Target: a mean nearest-neighbour distance of 2.553 Å for LaSc2S4I (P4/mmm), within 0.001 Å. Parameter: strain along [100] under uniaxial stress. Method: LDA in CP2K. Settings other than -3, -2, -1 and 0 % cannot be run.

The search starts at 0 %, with a result of 2.562 Å. The current result is too high. Since stretching a crystal usually moves its atoms apart, the next run uses −2 %, on the side this indicates. It gives 2.553 Å. This is within the tolerance, and the search ends.